Problem: find the biaxial strain in the (110) plane at which the in-plane stress of NaLaSn2O6 (I-42m) reaches 4.27 GPa within 0.50 GPa. The in-plane stress is calculated with MACE-MPA-0 in MACE 0.3.16. The set of permitted settings is restricted to -2, -1, +1 and +2 %.

A first calculation at +2 % returns 5.30 GPa. The setting +1 % is chosen next, since the value so far is too high and more stretching needs more tensile stress. The calculation at +1 % gives 2.78 GPa. No available setting meets the tolerance. The target 4.27 GPa lies between the results for +1 % and +2 %, which are neighbouring settings, but neither result is close enough. The closer of the two is +2 %, with 5.30 GPa. Linear interpolation between the two results reaches the target at about +1.6 %.